Calculations with r2SCAN+D4, run in VASP, were used to find the pressure that brings the volume per atom of AlGaPN (R3m) to 14.668 Å³, allowing a deviation of 0.050 Å³. Calculations for this entry are available only at 0, 2.5, 5 and 10 GPa.

A first calculation at 0 GPa returns 14.966 Å³.

Given that pressure lowers the volume per atom, a result that is too high calls for a move toward 5 GPa. The run there gives 14.429 Å³.

Taking a straight line through the previous two runs, the target falls at about 2.8 GPa, and the closest setting that can be used, 2.5 GPa, produces 14.686 Å³.

This meets the target of 14.668 Å³ within the tolerance, and the search is complete.